Our task is to find the pressure for which the isotopically pure lattice thermal conductivity at 300 K of SiC (zinc blende) comes to 589.59 W/(m K), allowing a deviation of 20.00 W/(m K). The calculations are done with PBEsol in Quantum ESPRESSO. Keep in mind that the search is limited to the settings 0, 5, 10 and 15 GPa, because runs can only be carried out at these.

A first run at 0 GPa returns 541.04 W/(m K). With the starting setting at one extreme and its result too low, the remaining options all lay in one direction. Following that direction, 5 GPa was run next and gave 618.19 W/(m K). We were not able to reach the target within the tolerance. It lies between the results for 0 GPa and 5 GPa, two neighbouring settings, and no setting exists between them. The best we can report is 5 GPa, with 618.19 W/(m K). A linear estimate places the target of 589.59 W/(m K) at about 3.1 GPa.